Adjusting biaxial strain in the (0001) plane to reach a target density in AlBN2 (R3m)

The question is at which biaxial strain in the (0001) plane the density of AlBN2 (R3m) reaches 3.346 g/cm³, within 0.010 g/cm³. Calculations with TPSS in VASP are used to answer it. No settings other than -2, -1, 0, +1 and +2 % could be computed in this series.

The initial run at 0 % returned 3.293 g/cm³. The present result is too low, and because stretching a crystal usually lowers its density, the appropriate side of the range is clear. The next run, at -2 %, returned 3.409 g/cm³.

A linear estimate from the last two results places the target near -0.9 %. The run at -1 %, the closest setting available, gave 3.350 g/cm³. This result falls within the accepted tolerance around the target of 3.346 g/cm³. No further setting was tested.